# Selecting among crystals that contain tin by band gap

This section follows a search through 11 crystals that contain tin for a band gap of 2.27 eV, with a tolerance of 0.10 eV, where each candidate was calculated in turn with AM05 in SIESTA 5.4.2. Each structure entered these calculations after a prior relaxation with PBEsol. The candidates are listed below together with their mean atomic mass, known in advance.

```
candidate                  mean atomic mass (u)
KYSn2O6 (I-42m)                            46.1
Si2SnO6 (C2)                               30.1
BaSnO3 (cubic perovskite)                  60.8
Nb2SnC (P6_3/mmc)                          79.1
Zr2Hf2SnO10 (R-3m)                         54.5
ZrSnTe4 (P-4m2)                           120.1
Sn4Sb3As (Pm-3m)                          114.4
SiGeSn2O8 (I-4)                            38.8
SnAs (rock salt)                           96.8
Ge5Sn7 (Pmm2)                              99.5
Si5Ge6Sn (Pmm2)                            57.9
```

Among crystals that contain tin, a higher mean atomic mass has mostly gone along with a smaller band gap in earlier results, which served as a guide in this search. The search begins with Si5Ge6Sn, which gives a band gap of 0.26 eV. Being too low, the result leads to Si2SnO6, a candidate with a lower mean atomic mass of 30.1 u. Its calculation gives 3.36 eV. A straight line through the last two results puts the target at a mean atomic mass of about 39.9 u. Of the candidates left, SiGeSn2O8 comes nearest, at 38.8 u, and it gives 1.41 eV. No untried candidate lies in the range where the search now points. The results so far, read together with the guiding rule, indicate a mean atomic mass between 30.1 u and 38.8 u for the wanted crystal, and every candidate not yet computed lies outside it. The search therefore concludes here, with SiGeSn2O8 at 1.41 eV as the closest result.